We look for the crystal among 11 point defects in crystals that contain sulfur whose change in volume per atom is 0.78 %, within 0.10 %, and calculate the change in volume per atom of one candidate at a time with rVV10 in the unnamed plane-wave code. Earlier calculations supply the distance to the site's neighbours for all candidates, and the table below lists them.

| candidate | crystal structure | defect | mean distance to neighbours (Å) |
|---|---|---|---|
| Bi2S2O | P4/nmm | 12.5% P | 2.621 |
| PtS2 | CdI2 type | 5.56% Sb | 2.662 |
| SnS2 | P6_3mc | Rh-doped, cell of 24 atoms | 2.426 |
| NbSn2S6 | P-3m1 | Cl-doped, cell of 36 atoms | 2.768 |
| Sn2SeS | Pmn2_1 | 6.25% Al | 2.533 |
| Zr2Hf3Se7S3 | P3m1 | Cl-doped, cell of 45 atoms | 2.755 |
| Sb2AsS2 | C2/m | C-doped, cell of 30 atoms | 2.106 |
| Hf2PtS6 | P-3m1 | P-doped, cell of 36 atoms | 2.568 |
| WS2 | P6_3/mmc | Nb-doped, cell of 24 atoms | 2.470 |
| TiNb2PtS8 | P3m1 | Hf-doped, cell of 48 atoms | 2.550 |
| NbS2 | CdI2 type | Se-doped, cell of 27 atoms | 2.639 |

The choice follows a trend from earlier results for point defects in crystals that contain sulfur: those with a larger distance to the site's neighbours mostly have a larger change in volume per atom.

The search starts with C-doped Sb2AsS2, whose change in volume per atom comes out at -1.77 %.

The result falls short of the target. We turn to a crystal with a larger distance to the site's neighbours, Rh-doped SnS2 with 2.426 Å, and obtain -4.19 %.

The result for Rh-doped SnS2 runs against the rule of thumb and moves away from the target. Since the distance to the site's neighbours is not the whole story, the search carries on. Since the value is too low, the search moves to Cl-doped NbSn2S6, whose distance to the site's neighbours is larger at 2.768 Å. Its result is 0.79 %.

This meets the target of 0.78 %, so this crystal is the one sought.